**Finding the biaxial strain in the (001) plane at which YSc2InN4 (I-4m2) reaches a target volume per atom**

Here the biaxial strain in the (001) plane is varied until the volume per atom of YSc2InN4 (I-4m2) comes to 12.686 Å³, allowing 0.030 Å³ either way. Each run is a PBE calculation in VASP 6.6.1. Runs can be set up at -2, -1, 0, +1 and +2 %, but not at any setting other than these.

A first run at 0 % comes out at 12.775 Å³. The value so far is too high. Since stretching a crystal usually gives it more volume, the next setting to try is -1 %, which gives 12.613 Å³. The neighbouring settings -1 % and 0 % give results on either side of 12.686 Å³, but both miss the tolerance, and there is nothing in between to try. The better of the two is -1 %, with 12.613 Å³. Linear interpolation between them suggests the target would be reached at about -0.5 %.